# Finding the biaxial strain in the (010) plane at which Sr2ScNbO6 (Amm2) reaches a target minimum direct gap

Which biaxial strain in the (010) plane gives Sr2ScNbO6 (Amm2) a minimum direct gap of 1.23 eV, within 0.04 eV? Runs with revPBE in GPAW are carried out until this is settled. The calculations use structures that had previously been relaxed with PBEsol. Runs are available at -3, -1.5, 0, +1.5 and +3 % and at no other settings.

We begin at 0 % and obtain 1.74 eV.

The value is above the target, and one run alone does not indicate the direction of change. A second run at +1.5 % gives 1.88 eV.

The value has moved the wrong way. Going to the other side, the run at -1.5 % gives 1.49 eV.

The last two runs suggest, by a linear estimate, a setting of about -3.5 %. The closest one available is -3 %, and it yields 1.25 eV.

Since this is within the tolerance, the search is complete.